We want to find, among 9 crystals that contain scandium, one whose band gap is 4.0 eV to within 0.1 eV. Each candidate is calculated in turn with PBEsol in VASP 6.6.1. Below is the mean nearest-neighbour distance of every candidate as obtained in earlier calculations.

```
candidate     structure  mean nearest-neighbour distance (Å)
ScHO2            Pmn2_1                               1.4203
ScAlO3              R3m                               1.9107
Ba2ScBiO6           R-3                               2.2307
ScIn3N4           P-43m                               2.1185
ScAlCdCu          F-43m                               2.7973
Sc4Al2GaInN8       Cmmm                               2.1067
ScIn2BN4           C2/m                               2.0476
ScZn2InO5      P6_3/mmc                               1.9993
La2YScO6         P4/mmm                               2.2123
```

The choice is guided by a pattern seen in earlier results for crystals that contain scandium: a larger mean nearest-neighbour distance mostly comes with a smaller band gap. The search begins with ScIn2BN4, at 0.4 eV. Below target. The next choice is ScHO2, with a smaller mean nearest-neighbour distance of 1.4203 Å. Its result is 4.4 eV. That is too high, so a crystal with a larger mean nearest-neighbour distance is next: ScAlO3, whose mean nearest-neighbour distance is 1.9107 Å. It gives 4.0 eV. That matches the target of 4.0 eV closely enough, and this crystal is the one the search was after.